## Search across crystals that contain phosphorus for a given band gap

This workflow searches 15 crystals that contain phosphorus for a band gap of 1.586 eV, accepting results within 0.070 eV. Each candidate is calculated in turn with PBEsol+D3(BJ) in GPAW. The crystal structures were relaxed beforehand with PBE.

The candidates, with their known values of mean atomic mass, are as follows.

```
candidate         structure  mean atomic mass (u)
GaInP2                P-4m2                  61.6
Al2InAs2P              Imm2                  58.3
BaNaGaIn2P4           P-42m                  64.8
Hg2PBr                 R-3m                 128.0
Ca3Zn6BiAs3P2          P31m                  67.2
AlP                wurtzite                  29.0
InAuP2                P-4m2                  93.4
Ba3Zn3AsPTeO14           P3                  46.3
GaInP2               Pmn2_1                  61.6
Au2AsPO8                 C2                  52.3
SnP                    I4mm                  74.8
GaP             zinc blende                  50.3
Ca3Hg3As2P              P-6                 100.3
Ga2InP3              P6_3mc                  57.9
Ga2In2Sb3P              R3m                  95.7
```

The search draws on a trend seen in earlier results for crystals that contain phosphorus, where a higher mean atomic mass mostly comes with a smaller band gap. First, Ba3Zn3AsPTeO14 is calculated, giving 2.535 eV. Too high. The next choice is SnP, whose mean atomic mass of 74.8 u is higher, and it yields 0.000 eV. From the last two results, a linear estimate places the target at about 57.0 u in mean atomic mass. Among those left, Ga2InP3 is nearest, with 57.9 u, and returns 0.763 eV. Linear estimate for the mean atomic mass at the target: about 39.7 u. Nearest remaining candidate: GaP, at 50.3 u, giving 1.571 eV. This is the crystal the search was looking for, so it ends here.